Among 13 films with (100) faces that contain arsenic, we look for a band gap of 0.302 eV, within 0.060 eV. Calculations with PBE in the unnamed plane-wave code handle one candidate at a time.

Previous work has computed the mean nearest-neighbour distance for each candidate. The table collects these values.

```json
[
  {"candidate": "BAsO4(100)", "crystal structure": "I-4", "film": "4.6 Å", "mean nearest-neighbour distance (Å)": 1.49},
  {"candidate": "Ga2InAs3(100)", "crystal structure": "Imm2", "film": "10.2 Å", "mean nearest-neighbour distance (Å)": 2.51},
  {"candidate": "Ga6Sb2AsP3(100)", "crystal structure": "C2", "film": "6.1 Å", "mean nearest-neighbour distance (Å)": 2.43},
  {"candidate": "In2SbAs(100)", "crystal structure": "P-4m2", "film": "6.8 Å", "mean nearest-neighbour distance (Å)": 2.76},
  {"candidate": "Ba4Sr8As6O3(100)", "crystal structure": "–", "film": "7 Å, Ba at the surface", "mean nearest-neighbour distance (Å)": 2.76},
  {"candidate": "Mn4Al2SbAs(100)", "crystal structure": "–", "film": "10 Å, As at the surface", "mean nearest-neighbour distance (Å)": 2.54},
  {"candidate": "GaIn4As5(100)", "crystal structure": "Imm2", "film": "4.3 Å", "mean nearest-neighbour distance (Å)": 2.55},
  {"candidate": "FeMoAs2(100)", "crystal structure": "Pmn2_1", "film": "10.0 Å", "mean nearest-neighbour distance (Å)": 2.42},
  {"candidate": "Al9As2PN6(100)", "crystal structure": "–", "film": "10 Å, P at the surface", "mean nearest-neighbour distance (Å)": 1.97},
  {"candidate": "Sr8Pb4As6O3(100)", "crystal structure": "–", "film": "7 Å, Pb at the surface", "mean nearest-neighbour distance (Å)": 2.71},
  {"candidate": "WAs2(100)", "crystal structure": "C2/m", "film": "4.0 Å", "mean nearest-neighbour distance (Å)": 2.55},
  {"candidate": "Ga3As2P(100)", "crystal structure": "I-4m2", "film": "4.0 Å", "mean nearest-neighbour distance (Å)": 2.37},
  {"candidate": "Al5GaAs6(100)", "crystal structure": "C2/m", "film": "6.7 Å", "mean nearest-neighbour distance (Å)": 2.58}
]
```

Among films with (100) faces that contain arsenic, a larger mean nearest-neighbour distance usually goes with a smaller band gap. The search uses this as a guide. The first calculation is for BAsO4(100). It yields 2.758 eV. The result is too high. The next pick is Ga2InAs3(100), with a larger mean nearest-neighbour distance of 2.51 Å. It returns 0.793 eV. That is too high, so the next candidate should have a larger mean nearest-neighbour distance. The choice is In2SbAs(100), whose mean nearest-neighbour distance is 2.76 Å. It gives 0.311 eV. That result is close enough to the target of 0.302 eV. The search ends with this crystal.